**Hunting for a particular net spin moment per atom among crystals that contain manganese**

Here the search runs over 9 crystals that contain manganese: the aim is a net spin moment per atom of 1.20 μB, within 0.05 μB, and each candidate is calculated on its own with WC in SIESTA 5.4.2. Previous calculations supply the density of states near the Fermi level of all the candidates, gathered in the table below.

```
candidate,structure,DOS within 0.2 eV of the Fermi level (states/eV per atom)
NbMnSi,P-62m,0.71
LaMnO3,cubic perovskite,0.23
Mn3Zn4Cu,Cmmm,0.67
MnNi,CsCl type,0.75
MnFeCo3Pt3,R-3m,1.00
Mn3Zn4Pt,Cmmm,0.64
TiMnPb2O6,P4/mmm,0.16
Mn3Zn4Ag,Cmmm,0.64
Mn3Zn4Au,Cmmm,0.62
```

The choice is guided by what earlier results show for crystals that contain manganese: those with a higher density of states near the Fermi level mostly also have a larger net spin moment per atom.

1. For MnNi, the first crystal calculated, the net spin moment per atom is 2.17 μB.
2. That is too high, so the next candidate should have a lower density of states near the Fermi level: LaMnO3, with 0.23 states/eV per atom. It gives 0.72 μB.
3. The last result is too low. Going to a higher density of states near the Fermi level means Mn3Zn4Pt, with 0.64 states/eV per atom, and its result is 1.17 μB.

That settles it: this is the crystal that meets the target of 1.20 μB.